# Screening of crystals of space group Pn-3m for a chosen elastic constant C12

This section looks among 8 crystals of space group Pn-3m for one whose elastic constant C12 lies within 2.00 GPa of 126.84 GPa. Each candidate was calculated in turn with PBEsol in GPAW. I list below the volume per atom of the candidates, as known from earlier calculations.

\begin{tabular}{lr}
\hline
candidate & volume per atom (Å³) \\
\hline
Ag2Se & 29.2 \\
In2O & 21.0 \\
Ag2S & 25.3 \\
Ag2O & 17.4 \\
Na2Se & 40.3 \\
Cu2Se & 22.9 \\
Na2O & 21.0 \\
Cu2O & 12.8 \\
\hline
\end{tabular}

Earlier results show a tendency among crystals of space group Pn-3m: a larger volume per atom mostly goes with a lower elastic constant C12. This served as a guide for the choice.

I began with In2O, which gave 49.79 GPa. With the result too low, a smaller volume per atom was called for, and Cu2O (12.8 Å³) came next, giving 125.71 GPa. This crystal is the one that was sought, and the search ended after two runs.